## Adjusting the biaxial strain in the (001) plane to set the mean nearest-neighbour distance of MnZn (CsCl type)

Using PBE in VASP, we look for the biaxial strain in the (001) plane that gives MnZn (CsCl type) a mean nearest-neighbour distance of 2.624 Å, within 0.001 Å. Only a discrete set of settings can be examined here, namely -3.6, -2.4, -1.2 and 0 %.

We begin at -1.2 % and obtain 2.621 Å. Since the value is too low and a single run gives no direction, a further run follows at -3.6 %. It gives 2.628 Å. By a linear estimate from the two latest runs the target lies at about -2.2 %, so the next run is made at -2.4 %, the nearest setting available. It gives 2.624 Å. The result meets the target of 2.624 Å within the tolerance, which ends the search after three runs.